Adjusting share of Ni replaced by Rh to reach a target density for YNi5 (P6/mmm)

Using VASP 6.6.1 with rSCAN, we determined which share of Ni replaced by Rh brings the density of YNi5 (P6/mmm) to 8.0 g/cm³, allowing a deviation of 0.1 g/cm³. Runs are available at 0, 60, 80 and 100 % and at no other settings.

A calculation at 80 % gives a value of 9.7 g/cm³. The value is too high. A further run at 0 % was needed to determine the direction of the trend, and gives 8.0 g/cm³. This meets the target within the tolerance, and the search is therefore complete.